### Finding a crystal with a chosen minimum direct gap among sheets that contain tin

Our task is to find, among 14 sheets that contain tin, a crystal whose minimum direct gap is 1.98 eV, within 0.07 eV. We use rev-vdW-DF2 in VASP 6.6.1 and calculate one candidate after another. From earlier calculations we already know the mean nearest-neighbour distance of each candidate. Here they are:

```
candidate            form  mean nearest-neighbour distance (Å)
MgSnO2           2 layers                               2.0678
HfSnS4       single layer                               2.5552
CdSnS2       single layer                               2.5571
SnSeS        single layer                               2.6492
PtSn2Se5S    single layer                               2.5782
Sn2SeS3          3 layers                               2.6169
ZnSnSeS          3 layers                               2.5037
SnPbCl2O2        2 layers                               2.2199
SnF4         single layer                               1.9673
ScSnSbTe4    single layer                               3.0024
HfSn2S6          2 layers                               2.5682
ZnSnS2           3 layers                               2.4411
SnSb2Te2Se2  single layer                               2.9417
CdSn5O6      single layer                               2.1855
```

Earlier results for sheets that contain tin show that those with a larger mean nearest-neighbour distance mostly have a smaller minimum direct gap. We use this to guide our choice.

1. First we calculate CdSn5O6 and get a minimum direct gap of 1.46 eV.
2. We are below the target, which points to a smaller mean nearest-neighbour distance. The next candidate is SnF4, with a mean nearest-neighbour distance of 1.9673 Å, and it gives 4.07 eV.
3. If we draw a straight line through the last two results, the target falls at a mean nearest-neighbour distance of about 2.1420 Å. The closest remaining candidate is MgSnO2 (2.0678 Å), which gives 1.99 eV.

We have found our crystal, so the search is finished.